Here we search for the strain along [0001] under uniaxial stress at which the uniaxial stress of BaInAuAs2 (P3m1) equals −0.798 GPa to within 0.200 GPa, using PBEsol in VASP. The workflow supports runs at -3, -1.5, +1.5 and +3 % and at no other settings.

To begin with, we calculate at −3 % and get −1.845 GPa. So far the result is too low. We know that more stretching needs more tensile stress, and that points the search toward −1.5 %. The run with −1.5 % gave −0.931 GPa. That is within the tolerance, so the search stops here.